### Searching over pressure for a target entropy at 298 K in AlPt (P2_13)

At which pressure does the entropy at 298 K of AlPt (P2_13) come to 29.32 J/(K·mol of atoms), within 0.08 J/(K·mol of atoms)? I answered this with PBEsol calculations in VASP 6.6.1. Runs can be done at 0, 2.5, 5 and 7.5 GPa and at no other setting.

The search began at 0 GPa, with a result of 30.96 J/(K·mol of atoms). My first run used a setting at one end of the available range, and its value was already too high. That left only the settings on one side, so I ran 5 GPa next, which gave 29.84 J/(K·mol of atoms).

The last two runs put the target at about 7.3 GPa on a straight line. At 7.5 GPa, the nearest available setting, I got 29.34 J/(K·mol of atoms). Since this lies within the tolerance, no further runs were needed. The search took three runs in total.